We calculate the minimum direct gap of 10 crystals of two elements with G0W0@PBE in VASP, one candidate at a time, until one comes within 0.2 eV of 4.3 eV. The structures used here were relaxed beforehand with r2SCAN. For every candidate the mean atomic mass is known in advance, as shown here.

```
candidate  structure  mean atomic mass (u)
PtS         P4_2/mmc                   114
SrC2          I4/mmm                    37
SiGe            Pmma                    50
SiC2            P3m1                    17
ZrO2        I4_1/amd                    41
SiGe            Pmna                    50
SnO2            Pbcn                    50
CdP2          Pna2_1                    58
SrO2          I4/mmm                    40
Si2Sn           Imm2                    58
```

Among crystals of two elements, a higher mean atomic mass has mostly gone with a smaller minimum direct gap in earlier results, and the search uses this to choose candidates.

For SiGe (Pmma), the first candidate, we get 1.1 eV.

That is too low, so we move to a crystal with a lower mean atomic mass: SiC2, at 17 u. It gives 4.2 eV.

This crystal meets the target within the tolerance. The search took two runs in total.